**Adjustment of biaxial strain in the (001) plane to meet a volume per atom specification for NiCu5 (C2/m)**

Question: at which biaxial strain in the (001) plane does the volume per atom of NiCu5 (C2/m) reach 10.83 Å³, within 0.02 Å³? Calculations with PBEsol in VASP are used to answer it. Only the following settings can be checked: -2.25, -1.5, -0.75 and 0 %.

Run 1 was made at -0.75 % and gave 11.04 Å³. Current result: too high. It is known that stretching a crystal usually gives it more volume. That points to -1.5 %, which gives 10.93 Å³.

Drawing a straight line through the last two results puts the target near -2.18 %. At -2.25 %, the nearest setting available, the result is 10.82 Å³. The result meets the target (10.83 Å³) within tolerance. Search complete.